# Finding the strain along [001] under uniaxial stress that gives MnCoB2 (Pmn2_1) its target density

We want the strain along [001] under uniaxial stress at which the density of MnCoB2 (Pmn2_1) comes to 6.928 g/cm³, give or take 0.007 g/cm³, and we are finding it with PBE in VASP 6.6.1. We can carry out the calculations at -2.4, -1.2, 0, +1.2 and +2.4 %, and at no other settings.

The first run, at 0 %, gives 6.994 g/cm³.
Our current value is too high, and stretching a crystal usually lowers its density. That tells us which side to search, so the next setting was +1.2 %, giving 6.960 g/cm³.
A straight line through the last two runs reaches the target at about +2.3 %. The nearest setting we can use is +2.4 %, which gives 6.926 g/cm³.
With that inside the tolerance, we can stop. The search used three runs altogether.